## Screening crystals that contain bismuth for a target Young's modulus

Which of 12 crystals that contain bismuth reaches a Young's modulus of 24.5 GPa within 6.0 GPa? We answer this by calculating each candidate in turn with MACE-MPA-0 in MACE.

The table below lists the volume per atom of every candidate from earlier calculations.

| candidate | structure | volume per atom (Å³) |
|---|---|---|
| InCu2BiO4 | P2/m | 15.742 |
| HfCoBi | half-Heusler | 19.860 |
| SnPbBi2O6 | R-3 | 17.078 |
| KHf2BiO6 | Amm2 | 14.515 |
| Li4Sc2BiSbS8 | P-1 | 19.703 |
| Nb2Cd3Bi4 | P-43m | 31.778 |
| GaBiTe3 | C2/m | 31.891 |
| Pd3Rh3Bi5Sb | Cm | 21.951 |
| ZnSiBiSb | I2_12_12_1 | 29.716 |
| LaMgBiSb | P4/nmm | 29.293 |
| Sr4Pd8BiSbAs4P2 | I4mm | 21.026 |
| NaBiS2 | Cccm | 24.168 |

Among crystals that contain bismuth, a larger volume per atom mostly goes with a lower Young's modulus, according to earlier results. The search uses this to pick the next candidate.

Our first calculation, on Sr4Pd8BiSbAs4P2, returns 58.1 GPa.

Since the value lies above the target, we choose a larger volume per atom and calculate NaBiS2 (24.168 Å³), which gives 64.9 GPa.

With NaBiS2, the value moves away from the target despite the rule of thumb. The volume per atom is thus not the only factor, and we go on. Since the value lies above the target, we choose a larger volume per atom and calculate LaMgBiSb (29.293 Å³), which gives 65.1 GPa.

The result for LaMgBiSb moves away from the target, against the rule of thumb, so the volume per atom is not all that counts. The search goes on. Since the value lies above the target, we choose a larger volume per atom and calculate Nb2Cd3Bi4 (31.778 Å³), which gives 22.9 GPa.

This crystal meets 24.5 GPa, and the search concludes.